Determination of the pressure yielding a specified mean nearest-neighbour distance for GaBSbN (R3m)

For GaBSbN (R3m), the pressure that brings the mean nearest-neighbour distance to 1.8174 Å within 0.0020 Å was sought through calculations with PET-MAD-S 1.6 in UPET. Results can be obtained at 0, 3, 6, 9 and 12 GPa, and at no other settings.

The first run, at 0 GPa, gave 1.8464 Å. The result up to this point was too high. This, together with the fact that pressure usually brings the atoms closer together, led to 6 GPa being calculated next, and 1.8264 Å was obtained. By a linear estimate, the target is reached at about 8.7 GPa. The run at the nearest setting, 9 GPa, yielded 1.8173 Å. The value agrees with the target of 1.8174 Å within the tolerance, and the search was therefore stopped after three runs.